Using the unnamed code with PBEsol, we calculate the Debye temperature of 17 crystals of space group Cm that contain nitrogen one at a time, until one reaches 426.67 K within 40.00 K. The table below lists the volume per atom for each candidate, as known from earlier calculations.

| candidate | volume per atom (Å³) |
|---|---|
| ScAl3Ga2N6 | 11.352 |
| Sc3AlGaN5 | 10.298 |
| B2PN | 8.527 |
| NaLi2Sc3N3Cl3 | 14.667 |
| W2P3N | 14.296 |
| Ga3BSb3N | 21.470 |
| ScAl2In3N6 | 13.453 |
| B6PN5 | 6.768 |
| CuAg2Se2C3SN3 | 21.466 |
| Sc2AlIn3N6 | 14.103 |
| TaW2CN2 | 10.310 |
| YScAlGaN4 | 11.378 |
| W2PN3 | 10.881 |
| Sc2GaIn2N5 | 11.399 |
| Na2LiSc3N3Cl3 | 15.342 |
| AlGa3P2N2 | 15.232 |
| Y2ScInN4 | 13.130 |

The choice is guided by earlier results for crystals of space group Cm that contain nitrogen: where the volume per atom is larger, the Debye temperature is mostly lower. Starting from ScAl2In3N6, the calculated Debye temperature is 477.37 K. Too high. Moving to a larger volume per atom, we try Sc2AlIn3N6 (14.103 Å³) and get 435.85 K. The search is therefore over: this crystal meets 426.67 K.